Selection among crystals that contain magnesium by maximum zone-centre phonon frequency without LO shift

Among 10 crystals that contain magnesium, one with a maximum zone-centre phonon frequency without LO shift of 3618.2 cm⁻¹ to within 30.0 cm⁻¹ is sought. Candidates are calculated one after another, using MACE-MPA-0 in MACE. The following table lists the mean atomic mass, already known, for each candidate.

```
candidate	structure	mean atomic mass (u)
Y2MgGeO6	P4/mmm	37.07
Mg2HfTiO6	Fm-3m	37.10
MgAg	R-3m	66.09
Mg2BiBr	R-3m	84.37
MgRh	CsCl type	63.61
Mg2ZnHgO4	P4/mmm	47.32
Li2MgSnS4	Pc	35.64
Mg2GeH2O5	Imm2	20.33
RbLaMg4As4	P2/m	62.13
MgRh4O8	R3m	43.38
```

Within crystals that contain magnesium, earlier results associate a higher mean atomic mass mostly with a lower maximum zone-centre phonon frequency without LO shift, which guides the choice.

For the first candidate, MgRh, the maximum zone-centre phonon frequency without LO shift comes out as 247.8 cm⁻¹.

This is below the target, so a crystal with a lower mean atomic mass is taken next: Mg2GeH2O5, with a mean atomic mass of 20.33 u. It gives 3626.0 cm⁻¹.

The result agrees with the target of 3618.2 cm⁻¹ within the tolerance, and this crystal is therefore the one that was sought.